### Fermi velocity of FeO (rock salt) as a function of strain along [111] under uniaxial stress

This entry determines the strain along [111] under uniaxial stress at which FeO (rock salt) attains a Fermi velocity of 3.060 ×10⁵ m/s, within a tolerance of 0.010 ×10⁵ m/s. The calculations use PBEsol and were run in VASP. Calculations can be performed only at the following settings: 0, +1.5, +3 and +4.5 %.

Starting at 0 %, one obtains 3.086 ×10⁵ m/s.

The search began at a setting at the edge of the range, where the value proved too high. This leaves settings on a single side, of which +3 % comes next. Its result is 2.922 ×10⁵ m/s.

With the target between the values found at 0 % and +3 %, the search continues at +1.5 %, which gives 3.015 ×10⁵ m/s.

For the neighbouring settings 0 % and +1.5 %, the results lie on either side of the target of 3.060 ×10⁵ m/s. Neither is close enough to it. A linear estimate puts the target at about +0.5 %, and the closest of the available settings is 0 %, which gives 3.086 ×10⁵ m/s.